# Identifying a crystal of suitable Debye temperature among crystals of space group P6/mmm

The task is to identify which of 14 crystals of space group P6/mmm reaches a Debye temperature of 361.2 K within 30.0 K. Calculations with PBEsol in the unnamed code treat one candidate at a time.

The table below lists the mean nearest-neighbour distance of every candidate, taken from earlier calculations.

| candidate | mean nearest-neighbour distance (Å) |
|---|---|
| Mn3ZnGe2 | 2.46 |
| ThCu2 | 2.68 |
| ThRu3B2 | 2.34 |
| GaIr3Ge2 | 2.55 |
| Ta4Cu3 | 2.55 |
| TiNbB4 | 1.97 |
| HfNbB4 | 2.02 |
| ThV2H2 | 2.10 |
| LaPd5 | 2.73 |
| BaLi5 | 3.14 |
| HfB2 | 2.04 |
| Mn3CdGe2 | 2.49 |
| ZrNbB4 | 2.03 |
| LiPt5 | 2.70 |

Among crystals of space group P6/mmm, a larger mean nearest-neighbour distance mostly goes with a smaller value of Debye temperature, according to earlier results. The search makes use of this. The search starts with HfNbB4, whose Debye temperature comes out as 789.2 K. The result lies above the target. The search therefore moves to GaIr3Ge2, whose mean nearest-neighbour distance is larger at 2.55 Å, and obtains 329.8 K. A linear estimate from the last two results puts the target near a mean nearest-neighbour distance of 2.51 Å. The nearest remaining candidate is Mn3CdGe2 (2.49 Å), which yields 381.3 K. This crystal fulfils the condition, which concludes the search.